## Finding the thickness of a hydrogen-capped film with (110) faces that gives SiC (zinc blende) a target band gap

At which thickness of a hydrogen-capped film with (110) faces does the band gap of SiC (zinc blende) reach 1.69 eV, within 0.04 eV? This is answered here by calculations with PBEsol in SIESTA. For reference, the available settings are 6.2, 9.2, 12.3 and 15.4 Å, and no others.

The search starts at 6.2 Å, with a result of 2.37 eV. A value above the target at the outermost setting leaves settings on one side only. The next, 12.3 Å, yields 1.68 eV. The value of 1.68 eV at 12.3 Å is close enough to 1.69 eV, so the search ends here after two runs.